This search asks at which strain along [1-100] under uniaxial stress VWSe4 (P-6m2) reaches a volume per atom of 19.43 Å³, within 0.01 Å³. GPAW with PBE+D3(BJ) supplies the values. The available runs use -2.25, -1.5, -0.75 and 0 %, and nothing lies in between.

A first run at 0 % returns 19.52 Å³. At this point the value is too high. The next run uses -1.5 %, because stretching a crystal usually gives it more volume, and it gives 19.35 Å³. From a straight line through the last two points, the target lies at about -0.79 %. The nearest setting, -0.75 %, gives 19.43 Å³. The search ends here, since the result matches 19.43 Å³ within the tolerance.

The next table sums up the runs in the order in which the text describes them.

| strain (%) | volume per atom (Å³) |
|---|---|
| 0 | 19.52 |
| -1.5 | 19.35 |
| -0.75 | 19.43 |